Which of 12 crystals that contain strontium has an effective electron mass of 0.609 mₑ? A deviation of up to 0.020 mₑ is accepted. The effective electron mass is computed with PBE in GPAW 26.7.0, for one crystal after another. The calculations start from structures that had already been relaxed with PBEsol. The following table lists the band gap of each candidate. These values come from earlier calculations.

\begin{tabular}{lr}
\hline
candidate & band gap (eV) \\
\hline
BaSrTi2O6 (P4/mmm) & 1.88 \\
SrZnAsI (Pmm2) & 0.93 \\
CsSrF3 (cubic perovskite) & 6.47 \\
Sr2TaBiO6 (Pmm2) & 1.82 \\
SrLiAl2InP4 (P-42m) & 0.96 \\
SrTi2SnO6 (Amm2) & 1.65 \\
BaSrCdO3 (Imm2) & 0.77 \\
BaSrHfTiO6 (Pmm2) & 2.56 \\
BaSr3Mg2P3Cl3 (Cm) & 0.56 \\
SrTi2PbO6 (Fm-3m) & 2.00 \\
SrSb2O6 (P-31m) & 3.03 \\
SrSnO3 (cubic perovskite) & 1.45 \\
\hline
\end{tabular}

In earlier results for crystals that contain strontium, the band gap and the effective electron mass mostly rise together. Candidates with a larger band gap are therefore expected to have a larger effective electron mass. This guides the choice.

The first calculation is for BaSrHfTiO6. The effective electron mass is 0.658 mₑ. The value exceeds the target. A crystal with a smaller band gap is chosen next: SrTi2PbO6, at 2.00 eV. It gives 0.615 mₑ. This is the crystal the search was looking for. It was found after two runs.